Here we search 15 crystals of three elements for an electronic permittivity of 4.304. The tolerance is 0.100. We calculate one candidate after the other with PBE in VASP 6.6.1. Here is the band gap of each candidate, as found in earlier calculations.

| candidate | band gap (eV) |
|---|---|
| ZrCoBi (half-Heusler) | 0.986 |
| ZnGeCl6 (R-3) | 1.431 |
| BaTiO3 (Amm2) | 2.343 |
| Cs4IBr3 (Im-3m) | 3.981 |
| AlInO3 (P6_3/mmc) | 2.138 |
| ZrHfO4 (P-4m2) | 4.259 |
| LiAgCl2 (P3m1) | 2.380 |
| MgSiN2 (Pna2_1) | 3.993 |
| LiTeH (Pmc2_1) | 2.098 |
| SnSiO4 (Pnc2) | 2.077 |
| GaAgO2 (P6_3/mmc) | 0.588 |
| Ti3GeO8 (P-4m2) | 2.040 |
| Na2HCl (P4/mbm) | 2.769 |
| Na3PS4 (P-42_1c) | 2.279 |
| HfGeO4 (P6_3mc) | 4.486 |

Earlier results give us a rule of thumb for crystals of three elements. When the band gap is larger, the electronic permittivity is mostly lower. This guides which candidate we try. We start with LiAgCl2. The result is 3.028. The result is too low. We move to a smaller band gap and take SnSiO4 (2.077 eV). It gives 4.261. The search is over after two runs: this crystal is the one we were looking for.